### Longitudinal speed of sound across crystals of two elements and the search for a target value

We want to find, among 12 crystals of two elements, one with a longitudinal speed of sound of 5.9 km/s, give or take 0.2 km/s. I calculate the longitudinal speed of sound with PET-OMAD-S in UPET for one candidate after the other. Here is the volume per atom of each candidate, as known from earlier calculations:

| candidate | volume per atom (Å³) |
|---|---|
| HgTe (zinc blende) | 34.664 |
| AgMo3 (P2/m) | 15.565 |
| K2S3 (Pnma) | 26.135 |
| FeSi (P2_13) | 10.663 |
| CsBr (CsCl type) | 38.059 |
| Ge3N4 (P6_3/m) | 12.367 |
| Ag2Te (P2_1/c) | 21.891 |
| Al5Cu (Pmmm) | 15.166 |
| Cu3Sn (Cu3Au type) | 13.831 |
| RbF (rock salt) | 22.096 |
| RhIr3 (Cu3Au type) | 13.902 |
| InP (wurtzite) | 25.423 |

In earlier results for crystals of two elements, the ones with a larger volume per atom were mostly the ones whose longitudinal speed of sound was lower, and that guided the order of the search.

1. The first candidate was K2S3, with a longitudinal speed of sound of 3.6 km/s.
2. Since the result is below the target, I moved to a smaller volume per atom and took Al5Cu (15.166 Å³), which gave 6.0 km/s.

Since that is close enough to 5.9 km/s, this crystal is the one the search was meant to find, and the search ends after two runs.